At which strain along [0001] under uniaxial stress does the volume per atom of Ta2Si3C5 (P3m1) reach 12.064 Å³, within 0.007 Å³? We answer this with PBE calculations in VASP. The calculations can be set up for the following settings and no others: -0.75, 0, +0.75 and +1.5 %.

Starting at -0.75 % gives 11.966 Å³.

The value so far is too low. Since stretching a crystal usually gives it more volume, the next run uses +0.75 %. It gives 12.060 Å³. This falls within the tolerance. The search is complete after two runs.